Sought here is a crystal among 10 films that contain tin with an electron affinity of 3.40 eV, within 0.05 eV. Values come from PBEsol in SIESTA 5.4.2, one candidate at a time. Before the calculations, each structure was relaxed with PBE.

From earlier calculations, each candidate has a known band gap:

| candidate | crystal structure | film | band gap (eV) |
|---|---|---|---|
| Ge2Sn(11-20) | P3m1 | 4.3 Å, H-capped | 1.615 |
| Sr2TiSnO6(100) | I4/m | 8.5 Å | 2.344 |
| SrSnO3(100) | Pnma | 8.7 Å | 1.236 |
| Si6SnC(11-20) | R3m | 3.8 Å | 0.196 |
| ZnSnN2(11-20) | R3m | 5.1 Å | 0.207 |
| Sr2HfSnO6(100) | I4/m | 8.7 Å | 2.356 |
| SiSnC2(11-20) | P3m1 | 6.7 Å | 0.724 |
| HgSnPN(11-20) | P3m1 | 3.9 Å | 1.351 |
| SiGeSn(010) | Cm | 8.4 Å, H-capped | 1.198 |
| Rb2SnF6(10-10) | P-3m1 | 21.4 Å | 4.863 |

Guiding the choice is a trend from earlier results for films that contain tin: those with a larger band gap mostly have a smaller electron affinity.

The first candidate is SrSnO3(100), and its electron affinity comes out as 4.59 eV. That is too high, so a crystal with a larger band gap is next: Sr2TiSnO6(100), whose band gap is 2.344 eV. It gives 3.54 eV. Linear estimate: a band gap near 2.492 eV. The closest remaining candidate is Sr2HfSnO6(100) at 2.356 eV, which yields 3.38 eV. With a result matching 3.40 eV, this crystal is the one looked for. It took three runs.